**Finding the pressure that gives BiClO (P4/nmm) a chosen maximum zone-centre phonon frequency without LO shift**

Which pressure gives BiClO (P4/nmm) a maximum zone-centre phonon frequency without LO shift of 469.8 cm⁻¹, within 0.8 cm⁻¹? This is found by calculation, with PBE+D3(BJ) in VASP. Calculations are limited to 0, 2, 4 and 6 GPa.

First run at 0 GPa: the result is 466.0 cm⁻¹. The first run used the setting at one end of the range, and its value was too low. Only settings on one side remain, so 4 GPa is next. It gives 476.3 cm⁻¹. A straight line through the last two runs reaches the target at about 1.5 GPa. The nearest available setting, 2 GPa, gives 470.2 cm⁻¹. This lies close enough to the target of 469.8 cm⁻¹, and the search stops after three runs.